Out of 12 crystals that contain lead, I looked for one with a formation energy of -0.430 eV/atom, within 0.100 eV/atom. Each candidate was calculated in turn using rSCAN in VASP. Values of the volume per atom from earlier calculations are available for all the candidates and are listed in the table.

\begin{tabular}{lr}
\hline
candidate & volume per atom (Å³) \\
\hline
HgPbSe2 (R-3m) & 26.497 \\
La2SnPbO6 (R-3) & 15.941 \\
CdPbP2 (P-4m2) & 27.034 \\
Ba4PbO5 (I4/m) & 20.363 \\
TaPbNO2 (P4/mmm) & 13.335 \\
ScNbPb2O6 (P4/mmm) & 13.486 \\
ZrTiPb2O6 (P4/mmm) & 13.223 \\
Ge3Pb (P3m1) & 27.364 \\
HfTiPb2O6 (Pmm2) & 13.364 \\
PbSe (CsCl type) & 26.419 \\
PbSb (I-4m2) & 31.212 \\
CsPbBrCl2 (P4/mmm) & 37.945 \\
\hline
\end{tabular}

Earlier results for crystals that contain lead show that those with a larger volume per atom mostly have a higher formation energy, and this was used to guide the choice of candidates. I began with CdPbP2, which gives 0.030 eV/atom. The value is above the target, so the next candidate has a smaller volume per atom. This is PbSe (26.419 Å³), which gives -0.423 eV/atom. This lies close enough to the target of -0.430 eV/atom, so the search ended with this crystal after two runs.